## Tuning the lattice parameter c of MnFeNi6 (P4/mmm) by pressure

Objective: find the pressure at which the lattice parameter c of MnFeNi6 (P4/mmm) reaches 14.223 Å within 0.009 Å. Each run is an MEAM calculation in LAMMPS. Runs are available only at the following settings: 0, 2, 4 and 8 GPa.

First run: setting 0 GPa, result 14.271 Å. As pressure usually shortens the lattice parameters, a value that is too high indicates on which side to continue. The next run uses 4 GPa and yields 14.173 Å.

From a linear estimate the target lies at about 2.0 GPa. At 2 GPa, the nearest available setting, the value is 14.220 Å. This value lies within the tolerance around the target of 14.223 Å, so the search stops here.